Finding the strain along [001] under uniaxial stress that gives Sr2Cu3Br2O4 (I4/mmm) the uniaxial stress we want

Suppose we want the uniaxial stress of Sr2Cu3Br2O4 (I4/mmm) to be -0.33 GPa, give or take 0.03 GPa. What strain along [001] under uniaxial stress is needed? Calculations with SevenNet-l3i5, using SevenNet, will tell us. Runs are possible at -1, -0.5, +0.5 and +1 %, and at no other settings in between or beyond these.

At +1 %, the first run comes out at 0.33 GPa.

At the moment the value is too high. It helps to recall that more stretching needs more tensile stress. Following this, we choose -0.5 %, and the result is -0.17 GPa.

The last two runs define a straight line, which crosses the target near -0.98 %. The closest setting on offer is -1 %. It gives -0.33 GPa.

The result is close enough to the target value of -0.33 GPa, so no further runs are needed.

The table below lists every run described above, in the order in which they were carried out.

```
strain (%)	uniaxial stress (GPa)
1	0.33
-0.5	-0.17
-1	-0.33
```